# A crystal with the chosen substitution energy among barium-doped crystals that contain oxygen

I am looking for a crystal among 9 barium-doped crystals that contain oxygen whose substitution energy is 1.7 eV, within 0.2 eV. Each candidate is calculated in turn with MACE-MPA-0 in MACE 0.3.16.

Earlier calculations provide the distance to the site's neighbours for all candidates, listed here.

\begin{tabular}{lrrr}
\hline
candidate & crystal structure & defect & mean distance to neighbours (Å) \\
\hline
LaYScAlO6 & R3 & Ba-doped, cell of 40 atoms & 2.56 \\
RbNaH2O2 & Pm & Ba-doped, cell of 36 atoms & 3.09 \\
La2BiO2 & I4/mmm & Ba-doped, cell of 25 atoms & 2.60 \\
CsO2 & I4/mmm & Ba-doped, cell of 24 atoms & 2.84 \\
Sr2HfO4 & Pbam & Ba-doped, cell of 28 atoms & 2.70 \\
KCaCO3F & P-6m2 & Ba-doped, cell of 28 atoms & 2.81 \\
Sr2ZrTiO6 & I4/m & Ba-doped, cell of 30 atoms & 2.91 \\
Rb3CuO2 & P2\_1/c & Ba-doped, cell of 24 atoms & 2.63 \\
KPd2O3 & R-3m & Ba-doped, cell of 48 atoms & 2.72 \\
\hline
\end{tabular}

Earlier results for barium-doped crystals that contain oxygen show that those with a larger distance to the site's neighbours mostly have a lower substitution energy. This guides the choice of the next candidate. The first candidate is Ba-doped CsO2, and its substitution energy comes out as -2.5 eV. That is too low, so the next candidate should have a smaller distance to the site's neighbours: Ba-doped LaYScAlO6, with 2.56 Å. It gives 3.3 eV. A straight line through the last two results puts the target at a distance to the site's neighbours of about 2.64 Å. Of those left, Ba-doped Rb3CuO2 comes nearest (2.63 Å). It gives -1.2 eV. The last two results, on a straight line, call for a distance to the site's neighbours near 2.58 Å. Ba-doped La2BiO2 comes closest with 2.60 Å and gives 1.6 eV. That matches the target of 1.7 eV, and the search stops after four runs.